At which biaxial strain in the (0001) plane would the band gap of ZrHf2S6 (R-3) come to 0.816 eV, within 0.006 eV? We answered this with PBE+D3(BJ) runs in VASP. Only the settings 0, +0.75, +1.5 and +2.25 % were accessible to the calculations.

At 0 %, the first result was 0.777 eV. With the first run at one end of the range and its value too low, the remaining settings all lay on one side. We ran +0.75 % next and obtained 0.818 eV.

This was within the tolerance, and the search ended after two runs. Interpolated between the runs, 0.816 eV itself corresponded to about +0.713 %.